Which of 8 crystals that contain sulfur has a formation energy of −0.32 eV/atom, within 0.06 eV/atom? The formation energy is calculated with MACE-MPA-0+D3(BJ) in MACE for one candidate at a time.

Each candidate's mean atomic mass is known in advance and appears in the following table.

<table>
<tr><th>candidate</th><th>mean atomic mass (u)</th></tr>
<tr><td>In4SeS3 (P-3m1)</td><td>79.30</td></tr>
<tr><td>GeSn3Se3S5 (Pm)</td><td>68.83</td></tr>
<tr><td>KYS2 (R-3m)</td><td>48.03</td></tr>
<tr><td>W3MoTe2Se2S4 (Pm)</td><td>99.07</td></tr>
<tr><td>Mo3SeS5 (Cm)</td><td>58.57</td></tr>
<tr><td>InSbTe2S (R3m)</td><td>104.77</td></tr>
<tr><td>Mo2SeS3 (P-3m1)</td><td>61.18</td></tr>
<tr><td>Y4S5O (Cm)</td><td>53.19</td></tr>
</table>

Within crystals that contain sulfur, earlier results link a higher mean atomic mass to a higher formation energy in most cases. The candidates are chosen accordingly.

The first candidate is Y4S5O, with a formation energy of −2.42 eV/atom.

This result is too low, so the next candidate has a higher mean atomic mass: InSbTe2S, with 104.77 u. It gives −0.29 eV/atom.

With this result the search for a crystal matching −0.32 eV/atom is complete.